Which strain along [010] under uniaxial stress brings the volume per atom of VSnSe4 (P2/m) to 23.779 Å³, within 0.020 Å³, can be answered with rVV10 calculations in the unnamed code, and that is what was done here. We can run the calculation at -4.5, -3, -1.5 and 0 % and at no other setting.

Starting at 0 %, the calculation yields 24.169 Å³. Because stretching a crystal usually gives it more volume, a result that is too high points toward -3 %. Running that setting gives 23.946 Å³. A straight line through the last two runs reaches the target at about -5.2 %. The nearest available setting is -4.5 %, which gives 23.779 Å³. That is within the tolerance of the target, so the search stops here.